The target is a lattice parameter c of 22.0159 Å for AlIn3P4 (I-42m), within 0.0700 Å. I varied the share of In replaced by Ga and calculated each setting with SevenNet-l3i5 in SevenNet. The runs are limited to 0, 16.7, 66.7, 83.3 and 100 %.

At 0 %, the first result is 23.4075 Å. My first run sat at the very end of the available settings. Its value came out too high. So the search can only move in one direction. I ran 66.7 % next. The result is 22.4627 Å. Drawing a straight line through the last two points puts the target near 98 %. The nearest setting I can use is 100 %. It gives 22.0100 Å. That is within the tolerance, so the search stops here.